# Search of crystals of space group C2 for a wanted minimum direct gap

Calculations with r2SCAN in the unnamed plane-wave code were used to find, among 9 crystals of space group C2, one whose minimum direct gap is 4.4 eV, within 0.1 eV. One candidate was calculated at a time. Listed below is the formation energy of each candidate, taken from earlier calculations.

| candidate | formation energy (eV/atom) |
|---|---|
| Mg3Si2GeP6 | -0.401 |
| Li2TaNbO6 | -2.806 |
| Ga2Cu2Se3S | -0.610 |
| Al2Cu2TeS3 | -0.805 |
| Mg2ZnCd2HgTe6 | -0.661 |
| Zr4Se7S | -1.272 |
| Si3GeO8 | -2.692 |
| Al2In2S5O | -1.135 |
| Sc4AlGaN6 | -1.656 |

Among crystals of space group C2, earlier results indicate that the minimum direct gap is mostly smaller where the formation energy is higher. This served as a guide in the search.

The search was started with Sc4AlGaN6, which gave 1.9 eV. Too low a result was obtained, and the next candidate, Li2TaNbO6, was picked for its lower formation energy of -2.806 eV/atom. Its result is 4.3 eV. This crystal is therefore the one that was looked for, and the search was ended there.